**Selecting from silver-doped crystals by change in volume per atom**

Which of 15 silver-doped crystals has a change in volume per atom of 4.09 %, within 0.20 %? We calculate the change in volume per atom with MACE-MPA-0 in MACE, one candidate at a time. The table below lists the distance to the site's neighbours for every candidate, taken from earlier calculations.

| candidate | crystal structure | defect | mean distance to neighbours (Å) |
|---|---|---|---|
| Mg2Al5 | I4/mmm | Ag-doped, cell of 35 atoms | 2.953 |
| AlMo3 | Pm-3n | Ag-doped, cell of 32 atoms | 2.816 |
| Pd | fcc | Ag-doped, cell of 27 atoms | 2.812 |
| CoNi3Si8 | Pm-3m | Ag-doped, cell of 24 atoms | 2.547 |
| InPd | CsCl type | Ag-doped, cell of 32 atoms | 2.910 |
| HfSiO4 | Cmmm | Ag-doped, cell of 24 atoms | 2.167 |
| CdCu2SiS4 | Pmn2_1 | Ag-doped, cell of 32 atoms | 2.567 |
| Al5Ni2 | P6_3/mmc | Ag-doped, cell of 28 atoms | 2.600 |
| BiFeO3 | R3c | Ag-doped, cell of 40 atoms | 2.279 |
| MgNi4O8 | R-3m | Ag-doped, cell of 26 atoms | 2.110 |
| CaCdGeP2 | P6_3mc | Ag-doped, cell of 30 atoms | 2.515 |
| MgTi2O5 | Cmcm | Ag-doped, cell of 48 atoms | 2.309 |
| MgGeP2 | I-42d | Ag-doped, cell of 40 atoms | 2.512 |
| TiAl4Cu | I-4m2 | Ag-doped, cell of 24 atoms | 2.815 |
| FeCoNiPt | Pmmm | Ag-doped, cell of 32 atoms | 2.698 |

The choice of the next candidate follows a trend seen in earlier results for silver-doped crystals: a larger distance to the site's neighbours mostly comes with a smaller change in volume per atom. A first calculation, for Ag-doped AlMo3, returns 0.53 %. We are below the target and move to Ag-doped MgTi2O5, whose distance to the site's neighbours of 2.309 Å is smaller. This gives 1.61 %. The value lies below the target. We therefore choose Ag-doped MgNi4O8, with a smaller distance to the site's neighbours of 2.110 Å, and obtain 4.28 %. With this crystal the search reaches its goal. It takes three runs in all.